Data on crystals that contain yttrium: selection by mean nearest-neighbour distance

A crystal with a mean nearest-neighbour distance of 2.38 Å, to within 0.04 Å, is to be found among 11 crystals that contain yttrium. Each candidate is calculated in turn with PBEsol in the unnamed plane-wave code. The candidates are listed below together with their known mean atomic mass.

```
candidate          mean atomic mass (u)
YMgGa (P-62m)                      61.0
YPO4 (I4_1/amd)                    30.6
Li5Y (P6/mmm)                      20.6
YScFe4 (F-43m)                     59.5
Y2Si2S7 (C2/m)                     41.7
Y5ScAs3Te3 (Cm)                    91.4
Cs2LiYCl6 (Fm-3m)                  57.4
Y2Ge2O7 (C2/m)                     39.6
YSb (rock salt)                   105.3
YScAl2O6 (P-3m1)                   28.4
KNaY4Cu2S8 (Amm2)                  50.1
```

For crystals that contain yttrium, earlier results indicate that the mean atomic mass and the mean nearest-neighbour distance mostly rise together. Candidates were therefore chosen on this basis.

The first candidate is YSb, and its mean nearest-neighbour distance comes out as 3.06 Å. With the result too high, YScFe4 is taken next, as its mean atomic mass of 59.5 u is lower. It gives 2.61 Å. The straight line through the two latest results indicates a mean atomic mass of about 36.1 u. Among those left, Y2Ge2O7, at 39.6 u, is nearest. It yields 1.84 Å. A straight line through the last two results puts the target at a mean atomic mass of about 53.6 u. Of the remaining candidates, KNaY4Cu2S8 comes closest with 50.1 u, and it gives 2.54 Å. A straight line through the last two results puts the target at a mean atomic mass of about 47.7 u. Of the remaining candidates, Y2Si2S7 comes closest (41.7 u), and it gives 2.22 Å. The search is concluded without a match. From the results obtained and the rule used to guide the search, the wanted crystal is expected to have a mean atomic mass between 41.7 u and 50.1 u, but none of the untried candidates falls within this interval. The closest value found was that of Y2Si2S7, 2.22 Å.